Calculations with GPAW at the PBE level are used to find the biaxial strain in its plane at which BiSb3Te3S3 (single layer) has a minimum direct gap of 0.871 eV ± 0.010 eV. Calculations are available only at 0, +1.5, +3 and +6 %.

At 0 %, the first calculation yields 1.070 eV. The search started at an end of the setting range. That run gave a value above the target, so the remaining candidates all lie on one side of it. +1.5 % is next and gives 1.036 eV.

The previous step was too small. Going further, to +3 %, gives 0.959 eV. Fitting a straight line to the last two results puts the target near +4.7 %. The run at +6 %, the closest available setting, gives 0.866 eV. This value meets the target within the tolerance, and the search is finished after four runs.